Among 11 crystals that contain nickel, I looked for one with a maximum zone-centre phonon frequency without LO shift of 325 cm⁻¹ (within 5 cm⁻¹), calculating the candidates one after another with PBE in VASP 6.6.1.

Earlier calculations already give the mean nearest-neighbour distance for every candidate, as listed here:

| candidate | mean nearest-neighbour distance (Å) |
|---|---|
| In3Ni2Au (Cmmm) | 2.6949 |
| Zn2GaNi (P4/mmm) | 2.5815 |
| NiPdSiGe (Pmn2_1) | 2.4083 |
| TaNi2Ru (P4/mmm) | 2.6281 |
| NiPd (P-3m1) | 2.5353 |
| NiCu2Ag (P4/mmm) | 2.6343 |
| NbAlCoNi (P4mm) | 2.5153 |
| Ni2CN (P4/mmm) | 2.0232 |
| MnCoNiPd (Pmm2) | 2.5004 |
| Ni2AgSn (Heusler) | 2.6812 |
| TiNiSi (P4/nmm) | 2.4358 |

Among crystals that contain nickel, earlier results indicate that a larger mean nearest-neighbour distance usually goes with a lower maximum zone-centre phonon frequency without LO shift. That trend is used to guide the search. For the first candidate, TaNi2Ru, the calculated maximum zone-centre phonon frequency without LO shift is 252 cm⁻¹. That is too low, so the next candidate should have a mean nearest-neighbour distance that is smaller: NiPdSiGe, with 2.4083 Å. It gives 327 cm⁻¹. This crystal fits the requirement, so no further candidates need to be checked.